Selection of a crystal with a target elastic constant C33 from crystals that contain magnesium

Which of 10 crystals that contain magnesium has an elastic constant C33 of 87.22 GPa, within 7.00 GPa? The candidates are calculated one by one with MACE-MPA-0 in MACE 0.3.16. The table below gives, for each candidate, the formation energy from earlier calculations.

```
candidate       structure  formation energy (eV/atom)
MgZn2O3            P6_3mc                       −1.97
MgZnCuO3             P3m1                       −1.60
Mg2BeSeS2            P3m1                       −1.09
Mg2Zn2Ge3SnO12         R3                       −1.97
MgSnP              P4/nmm                       −0.26
MgHfO3                R3m                       −3.01
MgHgPb2As4            I-4                        0.03
MgZn4O5              R-3m                       −1.71
Mg2Pb3As3            P4mm                        0.01
Mg2ZnCdO4           P-4m2                       −2.05
```

Earlier results for crystals that contain magnesium show that those with a higher formation energy mostly have a lower elastic constant C33. This guides the choice of candidates. A first calculation for Mg2ZnCdO4 yields 128.16 GPa. The result lies above the target. Moving to a higher formation energy, the next candidate is MgZnCuO3, at −1.60 eV/atom, and it gives 173.70 GPa. Against the rule of thumb, MgZnCuO3 lies further from the target than the previous candidate. The formation energy alone therefore does not determine the result, and the search proceeds. With the value too high, MgSnP is chosen next for its higher formation energy of −0.26 eV/atom. Its result is 87.24 GPa. This crystal is the one looked for, and no further candidates need to be examined.